Adjusting pressure to reach a chosen minimum direct gap in GaAlP2 (P-4m2)

For GaAlP2 (P-4m2), I searched for the pressure that brings the minimum direct gap to 2.735 eV ± 0.006 eV. All runs used GLLB-SC in GPAW 26.7.0. Structural relaxation was done separately, with r2SCAN, before these runs. In this setup, runs are possible only at 0, 1.5, 3 and 4.5 GPa.

At 3 GPa, the first result was 2.654 eV.
With the value too low and only one run done, I chose 4.5 GPa as a probe. It gave 2.616 eV.
A straight line through the last two runs reaches the target at about −0.2 GPa. The nearest available setting is 0 GPa, which gave 2.733 eV.
The result lies within the tolerance of the target, so no further runs are needed.

The table below lists all runs described above in the order in which I made them.

```
pressure (GPa)	minimum direct gap (eV)
3	2.654
4.5	2.616
0	2.733
```